The strain along [100] under uniaxial stress is sought at which PdPtSiGe (Pm) has a mean nearest-neighbour distance of 2.4480 Å within 0.0005 Å. Each run is a PBEsol calculation in VASP 6.6.1. Calculations are available only at 0, +0.8, +1.6 and +2.4 %.

The first run, at 0 %, gives 2.4444 Å. The value so far is too low. Since stretching a crystal usually moves its atoms apart, the next setting is +1.6 %, which gives 2.4510 Å. A straight line through the last two runs reaches the target at about +0.87 %. The nearest available setting, +0.8 %, gives 2.4477 Å. The target 2.4480 Å is met within the tolerance, which ends the search after three runs.